Identifying a crystal among crystals of three elements with a required mean nearest-neighbour distance

This brief records a search among 12 crystals of three elements for a mean nearest-neighbour distance of 2.282 Å (tolerance 0.040 Å). Each candidate is calculated in turn with SIESTA 5.4.2 at the WC level. The mean atomic mass of each candidate is already known and is listed below.

```
candidate  structure  mean atomic mass (u)
Zn2TeS           R3m                  72.6
In4Sb3As       P-43m                 112.4
ZrNbB4        P6/mmm                  37.9
ScInN2        P4/mmm                  46.9
ScAlO3        I4/mcm                  24.0
HfNbB4        P6/mmm                  52.4
Na2MgSn     P6_3/mmc                  47.2
Si3Se2O4          C2                  34.0
K4CdAs2         R-3m                  59.8
Al2NiAg         R-3m                  55.1
GaAlAs2       Pmc2_1                  61.6
InAg2Au      Heusler                 131.9
```

The selection is guided by a trend seen in earlier results for crystals of three elements: those with a higher mean atomic mass tend to have a larger mean nearest-neighbour distance.

The first candidate is ZrNbB4, with a mean nearest-neighbour distance of 2.034 Å. Since the value falls short of the target, the next candidate has a higher mean atomic mass. This is Al2NiAg (55.1 u), which yields 2.557 Å. A straight line through the last two results puts the target at a mean atomic mass of about 46.1 u. Of the remaining candidates, ScInN2 comes closest (46.9 u), and it gives 2.290 Å. With this result inside the tolerance, the crystal is identified and the search stops.